# Screening crystals that contain yttrium for a target bulk modulus

One candidate at a time, the bulk modulus is calculated with PET-OMat-S in UPET 0.3.1 until one of 12 crystals that contain yttrium gives 186 GPa within 5 GPa.

Known formation energy per candidate, taken from previous calculations:

| candidate | structure | formation energy (eV/atom) |
|---|---|---|
| YSc2Al3N6 | Cm | -1.429 |
| YAl3 | Cu3Au type | -0.408 |
| Y3TlC | Pm-3m | -0.538 |
| YSc6N7 | R-3m | -1.919 |
| TbYAl8 | Imm2 | -0.349 |
| GdY | R-3m | 0.023 |
| YAlN2 | P3m1 | -1.296 |
| YScAlN3 | Pmmm | -1.459 |
| YNi3 | Cu3Au type | -0.227 |
| LaYCo4Au4As4 | Pm | -0.327 |
| ErYCdAg | F-43m | -0.336 |
| Y2Se2S | P-6m2 | -1.733 |

Among crystals that contain yttrium, those with a higher formation energy have mostly had a lower bulk modulus in earlier results. The choice follows this trend. Run 1: Y2Se2S. Result 56 GPa. Since the value is below the target, YSc6N7 follows, with its lower formation energy of -1.919 eV/atom. It gives 187 GPa. This crystal meets the target within tolerance, found after two runs. End of search.